Search over 13 crystals that contain selenium for a bulk modulus of 75.61 GPa, within 3.00 GPa. Method: MACE-MPA-0. Program: MACE 0.3.16. One candidate per run.

The mean nearest-neighbour distance of each candidate is known from earlier calculations. The table lists them.

\begin{tabular}{lrr}
\hline
candidate & structure & mean nearest-neighbour distance (Å) \\
\hline
Co2SeC & Pmn2\_1 & 2.00 \\
Cd3HgSeS3 & P3m1 & 2.60 \\
TiNbTe2Se2 & Pm & 2.64 \\
Cd4Te3Se & P-43m & 2.78 \\
BeHg2SeS2 & P3m1 & 2.36 \\
ErTlTeSe & R3m & 3.06 \\
Mg6Te5Se & P3m1 & 2.76 \\
LaTlSe2 & R-3m & 3.13 \\
Ge3SnTeSe3 & P4/mmm & 2.92 \\
ZnCo2Se4 & spinel & 2.42 \\
Zr2MnCoSe2 & R3m & 2.53 \\
Zn6CdTe5Se2 & R3m & 2.62 \\
TlBiTeSe & C2/m & 3.12 \\
\hline
\end{tabular}

For crystals that contain selenium, earlier results indicate that the bulk modulus is mostly lower where the mean nearest-neighbour distance is larger. The search uses this to decide which candidate to try.

First candidate: Cd3HgSeS3, with 46.74 GPa. Below the target. A smaller mean nearest-neighbour distance is needed, so BeHg2SeS2 comes next, with 2.36 Å. Its result is 51.67 GPa. Too low. Next is a crystal with a smaller mean nearest-neighbour distance, Co2SeC at 2.00 Å. Result: 113.37 GPa. The search ended without a match after three runs. The results so far and the search rule place the wanted mean nearest-neighbour distance between 2.00 Å and 2.36 Å. None of the untried candidates falls in that range. The closest result was that of BeHg2SeS2, with 51.67 GPa.